Biaxial strain in the (0001) plane required for a specified volume per atom in Al2O3 (R-3c)

For Al2O3 (R-3c), the biaxial strain in the (0001) plane is varied until the volume per atom equals 8.753 Å³ within 0.010 Å³. Each run is a PBEsol calculation in VASP 6.6.1. Runs are available only at the following settings: 0, +0.75, +1.5 and +2.25 %.

Run 1 at 0 %: 8.564 Å³. Stretching a crystal usually gives it more volume. With the value too low, this points to +1.5 % as the next setting. Result: 8.757 Å³. This satisfies the tolerance, so no further runs are needed. Total: two runs.